For Zr3GeO8 (I-42m), the biaxial strain in the (001) plane giving a mean nearest-neighbour distance of 1.933 Å within 0.001 Å is located with LDA calculations in CP2K. Calculations can be carried out only at 0, +0.8, +1.6 and +2.4 %.

A first run is made at 0 %, giving 1.925 Å.

It is known that stretching a crystal usually moves its atoms apart. With the current value too low, +1.6 % was therefore chosen next, and 1.940 Å was obtained.

From a straight line through the last two results, the target is expected at about +0.85 %. The run at +0.8 %, the nearest possible, gives 1.933 Å.

The search ends at +0.8 %, where 1.933 Å is obtained, meeting the target of 1.933 Å after three runs.